Screening crystals of space group I-4m2 that contain selenium for a given Grüneisen parameter

The aim here is to find, among 8 crystals of space group I-4m2 that contain selenium, one with a Grüneisen parameter of 0.841 to within 0.007. Each candidate is calculated in turn using PET-OMAD-S in UPET 0.3.1.

Each candidate's Debye temperature has been calculated before, and the values are gathered here.

| candidate | elastic Debye temperature (K) |
|---|---|
| MgZn2Se2S | 272 |
| ZnCd2Se3 | 206 |
| Zn2CdSe3 | 234 |
| BeCd2Se3 | 227 |
| MgZn2Se3 | 253 |
| Zn2HgSe2S | 228 |
| Zn2CdSe2S | 253 |
| Zn2BeSe3 | 311 |

Looking at earlier results for crystals of space group I-4m2 that contain selenium, a higher Debye temperature usually comes with a larger Grüneisen parameter. The search makes use of this. Starting with Zn2HgSe2S, the calculation gives 0.605. Since the result is below the target, the next candidate should have a higher Debye temperature. We pick Zn2BeSe3 (311 K), which gives 0.839. So this crystal is the one sought, found in two runs.